Goal: an elastic constant C44 of 37.20 GPa, with a tolerance of 0.70 GPa. Candidates: 8 crystals of space group P3m1 that contain phosphorus. Method: PBEsol in SIESTA, one crystal per run. For each candidate, earlier calculations have already given the formation energy:

```
candidate  formation energy (eV/atom)
Al2SbP                          -0.26
In2SbP                          -0.08
Ga2SbP                          -0.17
Al3AsP2                         -0.53
GaInP2                          -0.25
Al3As2P                         -0.49
In3AsP2                         -0.20
Zn2PI                           -0.28
```

Among crystals of space group P3m1 that contain phosphorus, those with a higher formation energy mostly have a lower elastic constant C44, according to earlier results. The choice follows that.

A first run on Al3AsP2 returns an elastic constant C44 of 38.06 GPa. Above target, so Al3As2P is chosen for its higher formation energy of -0.49 eV/atom. It yields 36.79 GPa. With this result, the crystal sought is identified.